Which of the 15 crystals that contain sulfur has a band gap of 2.51 eV, within 0.09 eV, is found by calculating candidates in turn with WC in GPAW. The geometries come from an earlier relaxation with r2SCAN.

The candidates, with their known mean atomic mass:

| candidate | structure | mean atomic mass (u) |
|---|---|---|
| Zr3Hf3SN6O2 | Cm | 64 |
| Pb2SeS | R-3m | 131 |
| ScGeBiTe2S2 | Imm2 | 92 |
| MgAl4CdS8 | F-43m | 36 |
| Zn2SeS | Cm | 60 |
| TlCuSeS | P-4 | 95 |
| KNiPS4 | P4_2/mnm | 37 |
| Ge3SnS8 | C2 | 49 |
| Cd2SeS | Pmn2_1 | 84 |
| AlInCdTe2S2 | C2 | 82 |
| CuInS2 | I-42d | 61 |
| GaBiTeS2 | Imm2 | 94 |
| CdHg3SeS3 | Amm2 | 111 |
| Zn6TeSe3S2 | P3m1 | 68 |
| Mg2ZnCdTeSO2 | Pm | 52 |

For crystals that contain sulfur, earlier results indicate that the band gap is mostly smaller where the mean atomic mass is higher. The choice of candidates follows this trend.

For CdHg3SeS3, the first candidate, the calculated band gap is 0.00 eV. Since the value is below the target, we move to a lower mean atomic mass and take MgAl4CdS8, whose mean atomic mass is 36 u. The result is 2.47 eV. The result is within the tolerance, so this is the crystal that was looked for.